Finding the biaxial strain in the (001) plane that gives Na2Zn2SiSe (P4mm) a chosen strain normal to the plane

The strain normal to the plane of Na2Zn2SiSe (P4mm) should come to 2.197 %, within 0.200 %. The question is which biaxial strain in the (001) plane achieves this. Runs with PBEsol in VASP are used to find out. Only -3, -1.5, +1.5 and +3 % can be used. Other settings are not available for runs.

The first run is at −1.5 %. It gives 0.947 %.

The value so far is too low. It is known that a crystal that is stretched in a plane usually gets thinner across it. The next setting is therefore −3 %. It gives 2.113 %. The result meets the target of 2.197 % within the tolerance. The search stops after two runs.